## Finding the biaxial strain in the (001) plane that gives HfPdSi (Pnma) its target strain normal to the plane

This memo tracks a search: for HfPdSi (Pnma), what biaxial strain in the (001) plane brings the strain normal to the plane to −1.590 % within 0.200 %? Each run uses r2SCAN in VASP. We can run the calculations at -3, -1.5, +1.5 and +3 % and at no other settings.

Starting point: −3 %, which gives 2.380 %. So far the result is too high. We know that a crystal that is stretched in a plane usually gets thinner across it, so that points to −1.5 % as the next setting. It gives 1.117 %. The straight line through the two most recent runs hits the target around +1.7 %. At +1.5 %, the nearest available setting, we get −1.034 %. That moved toward the target but fell short, so we push on to +3 % and get −2.003 %. No setting hits the target. The target of −1.590 % falls between the results for +1.5 % and +3 %, but neither lands within the tolerance. The closest is +3 %, at −2.003 %. A straight line between the two puts the target at roughly +2.4 %.